My aim is a crystal among 13 crystals that contain gallium with a bulk modulus of 108.84 GPa, give or take 4.00 GPa. I run MACE-MPA-0 calculations in MACE for one candidate after another.

Here are the known values of the formation energy for the candidates, taken from earlier calculations.

```
candidate      structure  formation energy (eV/atom)
MgGa2N2             R-3m                       −0.45
BaSrAl4Ga4          C2/m                       −0.38
Ba4AlGa3Si4H4       P3m1                       −0.46
Al5Ga3C2O8            P1                       −2.04
Al4Ga3InO12           R3                       −2.51
Ba2TaGaO6         P4/mmm                       −2.82
GaBiO3              C2/m                       −1.66
Ga2Cd3O6             R3m                       −1.43
Sc2Ga2SiO8          C2/m                       −2.80
AlGa2N3           Cmc2_1                       −0.85
AlGaCu2O4          P-31m                       −1.83
GaInAg2O4          P-6m2                       −1.24
La2ZnGaNi8         P-6m2                       −0.38
```

I used a trend from earlier results for crystals that contain gallium. Those with a higher formation energy mostly have a lower bulk modulus.

I started with Sc2Ga2SiO8. Its bulk modulus comes out as 147.53 GPa. Above target, so the next candidate is Al5Ga3C2O8, with a higher formation energy of −2.04 eV/atom. It gives 107.60 GPa. This is the crystal I was looking for, so the search ends after two runs.